# Search over biaxial strain in its plane for a wanted mean nearest-neighbour distance of GeSb2Te3Se (single layer)

Calculations with PET-OMAD-S in UPET were used to find the biaxial strain in its plane at which GeSb2Te3Se (single layer) has a mean nearest-neighbour distance of 2.9257 Å, within 0.0020 Å. The settings at which runs are possible are limited to 0, +1, +2 and +4 %.

A value of 2.8948 Å was obtained from the first run, at 0 %.

So far the value is too low. The next setting, +1 %, was picked on the side indicated by the fact that stretching a crystal usually moves its atoms apart, and it gave 2.9022 Å.

The last two runs, joined by a straight line, reach the target at about +4.2 %. The run at +4 %, the nearest available setting, gave 2.9249 Å.

With this result the target of 2.9257 Å is reached within the tolerance, and the search was ended after three runs.